The goal here is to find the strain along [100] under uniaxial stress at which ZrNbN2 (P4/mmm) has a transverse strain of -0.52 %, within 0.05 %. We answer this with PET-MAD-S 1.6, using UPET 0.3.1. Keep in mind that the settings are fixed in advance. Only -1.5, -0.75, +0.75 and +1.5 % can be used.

The first run, at -0.75 %, gives 0.27 %. We know that a crystal that is stretched in one direction usually shrinks across it. With the current value too high, this points to +0.75 % as the next setting, which gives -0.25 %. Following a straight line through the last two points, the target should lie near +1.53 %. So the next run is at +1.5 %, the closest setting, and gives -0.51 %. Since this is close enough to -0.52 %, the search is complete.